At which pressure does the mean nearest-neighbour distance of CuBr (zinc blende) come to 2.442 Å, within a tolerance of 0.002 Å? This is established through calculations with PBE+D3 using SIESTA. Results can be obtained at 0, 0.5, 1, 1.5 and 2 GPa, and at no other settings.

A first calculation is carried out at 1.5 GPa and returns 2.434 Å. The result so far is too low. The relation that pressure usually brings the atoms closer together determines the side on which the search continues, and the calculation at 0.5 GPa yields 2.449 Å. A straight line fitted to the last two values meets the target at approximately 0.97 GPa. The run at 1 GPa, the setting closest to this estimate, returns 2.442 Å. The value falls within the accepted tolerance, which brings the search to an end after three runs.